At what strain along [001] under uniaxial stress does the uniaxial stress of YTaO4 (P2/c) come to 2.1 GPa, within 0.5 GPa? To answer this, we carried out PET-OMAD-S calculations with UPET. The setting can take only the values -2, -1, +1 and +2 %, and no other values were available for the calculations.

We started at -1 %, which gives -2.3 GPa. At this point the value is too low. It is known that more stretching needs more tensile stress. Following this, we chose +1 %, which gives 2.3 GPa. The result falls within the tolerance, which completes the search after two runs.